Using PBEsol in Quantum ESPRESSO, I look for the pressure at which ScAuSn (half-Heusler) reaches a lattice thermal conductivity at 300 K of 13.68 W/(m K), within 0.20 W/(m K). Available settings: 0, 1.5, 3 and 6 GPa. Calculations at other settings are not possible.

I start at 1.5 GPa and obtain 12.44 W/(m K). The value is below the target. To find the direction, I run a second point at 3 GPa, which gives 13.64 W/(m K). 3 GPa gives 13.64 W/(m K), which is close enough to 13.68 W/(m K). That completes the search in two runs.